You wanted to know what share of In replaced by Sc brings the lattice parameter c of GaInO3 (P6_3/mmc) to 11.9793 Å, give or take 0.0100 Å. I ran HSE06 calculations in the unnamed plane-wave code to find out. I should mention that I'm limited to 0, 25, 50, 75 and 100 %, and runs at any other setting aren't possible.

The first run, at 100 %, gave 11.7587 Å. The opening run took the setting at one limit of the range and fell short. Every remaining candidate therefore lay on one side, and 75 % came next, giving 11.8338 Å. A linear estimate from the last two points puts the target at roughly 27 %, so the next run was at 25 %, the closest available setting, giving 11.9776 Å. That falls within the tolerance, so no further runs were needed.

For reference, here are all the runs described above, in the order I did them.

| share replaced (%) | c (Å) |
|---|---|
| 100 | 11.7587 |
| 75 | 11.8338 |
| 25 | 11.9776 |